Which of 13 crystals of three elements has a density of 4.64 g/cm³, within 0.20 g/cm³? The density is calculated with MACE-MPA-0 in MACE 0.3.16, one candidate at a time.

For all candidates, the mean atomic mass is known in advance. The values are as follows.

<table>
<tr><th>candidate</th><th>mean atomic mass (u)</th></tr>
<tr><td>VBO3 (R-3c)</td><td>21.95</td></tr>
<tr><td>HfCo3B2 (P6/mmm)</td><td>62.82</td></tr>
<tr><td>Na2AgSn (P6_3/mmc)</td><td>68.14</td></tr>
<tr><td>Mn3Ni4Pd (Cmmm)</td><td>63.25</td></tr>
<tr><td>TiTaSi (Ima2)</td><td>85.63</td></tr>
<tr><td>Sc4Sb2O (I4/mmm)</td><td>62.76</td></tr>
<tr><td>GdAuSb2 (P4/nmm)</td><td>149.44</td></tr>
<tr><td>Al7InN8 (P4/mmm)</td><td>25.98</td></tr>
<tr><td>IrRu3O8 (P2/m)</td><td>51.95</td></tr>
<tr><td>V2CN (P4/mmm)</td><td>31.98</td></tr>
<tr><td>WGeC2 (P-4m2)</td><td>70.12</td></tr>
<tr><td>Si6SnPb (R3m)</td><td>61.80</td></tr>
<tr><td>InAuSn2 (P-6m2)</td><td>137.30</td></tr>
</table>

The choice is guided by earlier results for crystals of three elements. In these, a higher mean atomic mass mostly accompanies a higher density.

1. Starting with V2CN, the result is 6.03 g/cm³.
2. To bring the value down, a candidate with a lower mean atomic mass is taken: VBO3, at 21.95 u. The result is 3.89 g/cm³.
3. The last two results, taken on a straight line, point to a mean atomic mass near 25.47 u. The next candidate is therefore Al7InN8, at 25.98 u, which gives 4.75 g/cm³.

The search is complete. This crystal is the one that was looked for.